**A search among crystals of three elements for a wanted band gap**

The question is this. Which of 12 crystals of three elements has a band gap of 0.64 eV, within 0.10 eV? The band gap is calculated for one candidate at a time, with TPSS in VASP 6.6.1. Before these calculations, all structures were relaxed with PBE. The table gives the mean atomic mass of each candidate. These values are known in advance.

| candidate | structure | mean atomic mass (u) |
|---|---|---|
| AlCuO2 | P6_3/mmc | 30.63 |
| NbCo6Mo | P4/mmm | 67.81 |
| ZnCr2S4 | spinel | 42.52 |
| Y2Si2O7 | C2/m | 31.45 |
| TaAlO4 | Cmc2_1 | 45.32 |
| ZrHfS4 | Cmmm | 66.33 |
| InPt6Bi | P4/mmm | 186.78 |
| HfTiS4 | Pc | 59.10 |
| FeSO4 | Cmcm | 25.32 |
| SrZrO3 | cubic perovskite | 45.37 |
| Ti4WC5 | R-3m | 43.54 |
| Hg2BiBr | P3m1 | 172.52 |

Earlier results for crystals of three elements show a pattern. Those with a higher mean atomic mass mostly have a smaller band gap. This guides the choice of candidates.

The search starts with SrZrO3, which gives 3.43 eV. The result lies above the target. We therefore turn to a crystal with a higher mean atomic mass: Hg2BiBr, at 172.52 u. Its value is 0.00 eV. Too low. We move to a lower mean atomic mass and select NbCo6Mo, with 67.81 u. There the value is 0.00 eV. The result lies below the target. We therefore turn to a crystal with a lower mean atomic mass: HfTiS4, at 59.10 u. Its value is 0.62 eV. The result matches the target of 0.64 eV. This crystal is the one sought.